To find which of 11 crystals that contain lithium reaches a minimum direct gap of 3.0 eV within 0.3 eV, calculations with r2SCAN in the unnamed code are made candidate by candidate. The volume per atom of each candidate is known from earlier calculations and is listed below.

| candidate | structure | volume per atom (Å³) |
|---|---|---|
| LiAlH4 | I4_1/a | 8.92 |
| Li2O | antifluorite | 7.97 |
| LiCl | rock salt | 16.70 |
| LiF | CsCl type | 7.97 |
| LiNbO3 | R-3c | 10.62 |
| Li2S | Pn-3m | 23.75 |
| LiNbSe2 | P6_3/mmc | 18.22 |
| LiH | rock salt | 8.02 |
| Li3N | P6/mmm | 10.88 |
| CsLiBr2 | P4/nmm | 33.44 |
| LiF | rock salt | 7.94 |

For crystals that contain lithium, earlier results indicate that the minimum direct gap is mostly smaller where the volume per atom is larger. The search uses this as a guide.

Calculated first, Li3N gives 1.7 eV.

Next, because the value is too low, comes LiF (rock salt), whose volume per atom of 7.94 Å³ is smaller. Its result is 10.3 eV.

By a linear estimate from the last two results, the target corresponds to a volume per atom of about 10.44 Å³. The closest remaining candidate, LiNbO3 at 10.62 Å³, gives 3.1 eV.

Since this is within the tolerance of the target value, this crystal is the one that was looked for, found after three runs.